Which share of Se replaced by Te gives Zn2CdSe3 (P3m1) a volume per atom of 25.00 Å³, to within 0.40 Å³? Stillinger-Weber runs in LAMMPS settle this. Runs are possible only at the following settings: 0, 33.3, 66.7 and 100 %.

The first run, at 66.7 %, gives 28.04 Å³. This is too high, and one run does not show which way to go. A second run at 0 % gives 24.30 Å³.

With the target between the results at 0 % and 66.7 %, the next setting is 33.3 %, giving 26.24 Å³. Result: no setting qualifies. The neighbours 0 % and 33.3 % bracket 25.00 Å³ without reaching the tolerance. 0 % is nearer, with 24.30 Å³. On a straight line between them, 25.00 Å³ is reached at about 12 %.